**ZnSnPbSe4 (I-4): finding the strain along [001] under uniaxial stress that gives the wanted transverse strain**

Here we look for a strain along [001] under uniaxial stress that brings the transverse strain of ZnSnPbSe4 (I-4) to -0.516 %. The tolerance is 0.050 %. The runs use PBEsol in VASP 6.6.1. The calculations can be done at -2, -1, +1 and +2 %. No other settings are available.

The first try is at +1 %, and it gives -0.246 %.

The last value was too high. Since a crystal that is stretched in one direction usually shrinks across it, the right move is toward +2 %. The result there is -0.488 %.

The run at +2 % gives -0.488 %, which meets the target. The search took two runs.